The question addressed here is at which biaxial strain in the (001) plane the density of HfTiO4 (I4_1md) comes to 6.707 g/cm³ within 0.010 g/cm³. Calculations with TPSS in VASP provide the answer. Calculations are available only at the settings 0, +0.75, +1.5 and +2.25 %.

The first run, at +0.75 %, gives 6.848 g/cm³. Physical reasoning fixes the next step. The present value is too high, and stretching a crystal usually lowers its density, so the search continues with +1.5 %, giving 6.776 g/cm³.

By a linear estimate through the last two points, the target lies at about +2.22 %. The next run therefore uses +2.25 % and gives 6.703 g/cm³. This satisfies the tolerance, which concludes the search.